Finding the share of Cd replaced by Zn that gives LiCdAs (half-Heusler) a target density

At what share of Cd replaced by Zn does LiCdAs (half-Heusler) reach a density of 5.10 g/cm³, to within 0.03 g/cm³? To find out, we run PBE calculations in GPAW at several settings. Calculations are possible at 0, 25, 50, 75 and 100 %, and at no other settings.

Running at 25 % first, we obtain 4.99 g/cm³. This is too low. To find out which way the value moves, we make a second run at 50 % and get 4.87 g/cm³. Going by a straight line through the two latest results, the target should be at roughly 2 %. So we take 0 %, the nearest available, and obtain 5.09 g/cm³. That is close enough to 5.10 g/cm³, and the search ends after three runs.